Calculations with r2SCAN in VASP were used to find the strain along [010] under uniaxial stress at which NaSbO3 (Cmcm) has a uniaxial stress of -2.90 GPa, within 0.60 GPa. No setting other than -2, -1, +1 and +2 % is accessible to the calculations.

The starting point was +2 %, which gave 5.51 GPa. So far the result is too high. It is known that more stretching needs more tensile stress. The search therefore moves to -1 %. There the value is -3.02 GPa. This lies within the tolerance of the target value. No further runs are needed.